At which pressure does the density of TiVSi2 (Cmmm) come to 4.986 g/cm³, within 0.020 g/cm³? We settle this by calculations with PET-MAD-S 1.6 in UPET 0.3.1. Calculations are available only at the following settings: 0, 4, 8 and 12 GPa.

Starting at 0 GPa, the result is 4.736 g/cm³. With the result too low, we can rely on a simple physical fact: pressure raises the density. The setting that this suggests next is 4 GPa, and it gives 4.867 g/cm³. Drawing a straight line through the two most recent results, the target lies at roughly 7.6 GPa. At the nearest setting, 8 GPa, the result is 4.991 g/cm³. With 4.991 g/cm³ at 8 GPa, the target of 4.986 g/cm³ is met, and the search ends after three runs.